**Searching among crystals that contain silicon for a given minimum direct gap**

We now seek, among 9 crystals that contain silicon, a crystal with a minimum direct gap of 3.9 eV, allowing 0.1 eV. The minimum direct gap is obtained with GFN1-xTB in tblite for one candidate after another. Earlier calculations give the volume per atom of every candidate. These values are collected in the following table.

```json
[
  {"candidate": "Si2PbN4", "structure": "Pm", "volume per atom (Å³)": 12.724},
  {"candidate": "HfSi4GeN8", "structure": "R3m", "volume per atom (Å³)": 9.659},
  {"candidate": "SiGe", "structure": "R3m", "volume per atom (Å³)": 23.145},
  {"candidate": "Si2CN4", "structure": "P2_1/m", "volume per atom (Å³)": 9.354},
  {"candidate": "Si5Ge6Sn", "structure": "Pmm2", "volume per atom (Å³)": 23.785},
  {"candidate": "HfSi4C5", "structure": "P3m1", "volume per atom (Å³)": 12.276},
  {"candidate": "Si3PbC4", "structure": "Amm2", "volume per atom (Å³)": 12.514},
  {"candidate": "Si4GePbN8", "structure": "F-43m", "volume per atom (Å³)": 10.136},
  {"candidate": "SiGe", "structure": "P2_1/m", "volume per atom (Å³)": 23.116}
]
```

For crystals that contain silicon, previous results indicate that the volume per atom and the minimum direct gap tend to move in opposite directions, those with a larger volume per atom mostly having a smaller minimum direct gap. We use this to pick candidates. We begin with Si2PbN4 and obtain 0.8 eV. Too low. Following the rule of thumb, we choose Si2CN4, whose volume per atom of 9.354 Å³ is smaller, and find 3.8 eV. This crystal is therefore the one we were looking for.